Here's the question. At what biaxial strain in the (001) plane does the mean nearest-neighbour distance of TiTaSiGe (Pmmm) reach 2.5814 Å, within 0.0009 Å? We answer it with PBEsol calculations in GPAW. Runs are possible at -4.5, -3, -1.5 and 0 %. That's the full list.

At 0 %, the result is 2.5785 Å. That's our starting point.

Too low at the extreme setting. So we can drop that end and look only the other way. -1.5 % is next. The result is 2.5808 Å. That is close enough to 2.5814 Å. The search is done after two runs.